The task is to find the shear strain between [11-20] and [0001] at which the mean nearest-neighbour distance of VCrMo2N4 (P-6m2) reaches 2.03 Å, within 0.01 Å. LDA calculations in CP2K provide the answer. We can run calculations only at 0, +1.8, +3.6 and +5.4 %.

The first run, at 0 %, gives 2.05 Å.
The search opens at the extreme end of the range, and the result there is too high. That leaves settings on one side only. We run +3.6 % next and obtain 2.01 Å.
From the last two runs, a linear estimate gives about +1.8 %. The closest setting is +1.8 %, and it gives 2.03 Å.
That meets the target of 2.03 Å within the tolerance, and the search stops.